**A target density among crystals of two elements**

We are looking for a crystal among 12 crystals of two elements whose density is 4.698 g/cm³ to within 0.300 g/cm³. The density is calculated for one candidate after another, using PBE in VASP. The table below gives the known mean atomic mass of each candidate.

| candidate | structure | mean atomic mass (u) |
|---|---|---|
| ScAu2 | I4/mmm | 146 |
| MnN | I-4m2 | 34 |
| LiAg | R-3m | 57 |
| NbSi2 | I4/mmm | 50 |
| Co3Cu2 | Immm | 61 |
| AlSb | wurtzite | 74 |
| SrTe | rock salt | 108 |
| PdSi | CsCl type | 67 |
| PdIr | P-3m1 | 149 |
| CoF2 | P4_2/mnm | 32 |
| Au2S | Cmcm | 142 |
| Mn7Co | Pmmm | 55 |

Earlier results for crystals of two elements show that those with a higher mean atomic mass mostly have a higher density. We used this to guide our choice of candidates.

1. We begin the search with LiAg and obtain a density of 5.731 g/cm³.
2. This is too high, so we next take a crystal with a lower mean atomic mass: NbSi2, whose mean atomic mass is 50 u. It gives 5.569 g/cm³.
3. Since we are above the target, we look for a lower mean atomic mass. For MnN it is 34 u, and the result is 5.754 g/cm³.
4. The result for MnN does not fit the rule of thumb, since it lies further from the target than before. More than the mean atomic mass must play a part, so we keep searching. We need to bring the value down, so the next crystal should have a lower mean atomic mass. We pick CoF2 (32 u) and get 4.485 g/cm³.

That matches the target of 4.698 g/cm³, and so this crystal is the one sought. The search took four runs in total.